## Strain along [111] under uniaxial stress required for a target volume per atom in PbTe (rock salt)

The question is which strain along [111] under uniaxial stress brings the volume per atom of PbTe (rock salt) to 33.466 Å³, with a tolerance of 0.020 Å³. It is answered with SG4 calculations in VASP. The available settings are limited to 0, +1.2, +2.4 and +3.6 %.

The search begins at 0 %, which gives 33.128 Å³. The next run uses +2.4 % and gives 33.352 Å³. It was chosen because the value so far is too low and stretching a crystal usually gives it more volume.

From a straight line through the two latest points, the target lies at about +3.6 %. At +3.6 %, the nearest setting, the result is 33.466 Å³. The value falls inside the tolerance, which ends the search.